Using MACE and MACE-MPA-0, the transverse speed of sound of 15 crystals that contain iron is calculated candidate by candidate until one reaches 3.8 km/s within 0.1 km/s.

The table gives the known mean atomic mass of the candidates.

| candidate | mean atomic mass (u) |
|---|---|
| Fe7Ni2 (P-31m) | 56 |
| LiGa4Fe6 (R-3m) | 56 |
| MnFe2Ni6Pt3 (Pmm2) | 92 |
| Sc2FeBiO6 (R3) | 45 |
| FeMoB2 (Pmc2_1) | 43 |
| FeCoNi2 (P4mm) | 58 |
| ScFe2BiO6 (R3) | 46 |
| Fe2GeSeS2 (Pc) | 55 |
| MnFeCoNi5 (Pmm2) | 58 |
| Fe2PdRu (P4/mmm) | 80 |
| Ba2TaFeO6 (P4/mmm) | 61 |
| FeCo2Pd3 (Pmm2) | 82 |
| FeCo3B4 (Cm) | 34 |
| MnFeNi6 (P4/mmm) | 58 |
| Fe2Co3Pt (Cmmm) | 81 |

Earlier results for crystals that contain iron show that those with a higher mean atomic mass mostly have a lower transverse speed of sound. This guides the choice of the next candidate. A first calculation on Fe7Ni2 returns 1.9 km/s. Too low, then. Next is FeCo3B4, whose mean atomic mass of 34 u is lower, and it yields 4.2 km/s. Next, a linear estimate gives a mean atomic mass of about 38 u, and FeMoB2, with 43 u, is the closest candidate left. It gives 4.1 km/s. To bring the value down, Fe2GeSeS2 is calculated (mean atomic mass 55 u, higher): 3.8 km/s. With this crystal the search ends after four runs.